Setting the biaxial strain in its plane to get the target band gap for HfSn2Se5S (single layer)

I wanted to find the biaxial strain in its plane at which HfSn2Se5S (single layer) has a band gap of 0.36 eV (tolerance 0.01 eV), so I ran VASP with PBEsol at several settings. Of all the settings, only -1.5, -0.75, 0, +0.75 and +1.5 % are open to me for runs.

I began with 0 %, which gave 0.31 eV. That is too low, and from one run I couldn't tell which way to go, so I tried -0.75 % next. It gave 0.28 eV. From a linear estimate based on the last two results, the target should lie near +1.25 %. I ran the closest available setting, +1.5 %, and got 0.36 eV. That falls within the tolerance, so I did not need further runs. It took three runs in all.